At which strain along [110] under uniaxial stress does the mean nearest-neighbour distance of NbP (I4_1md) reach 2.48 Å, within 0.01 Å? Calculations with WC in SIESTA 5.4.2 answer this. Runs are available only at -3, -2, -1 and 0 %.

Starting at 0 %, we obtain 2.53 Å. The current value is too high. Stretching a crystal usually moves its atoms apart, so -1 % is the next choice, and it gives 2.52 Å.

Continuing in the same direction to -2 % gives 2.50 Å, since the last step was not enough. From a straight line through the last two runs, the estimate is -3.0 %. The run at -3 %, nearest to it, gives 2.48 Å. This lies close enough to the target of 2.48 Å, and the search is complete after four runs.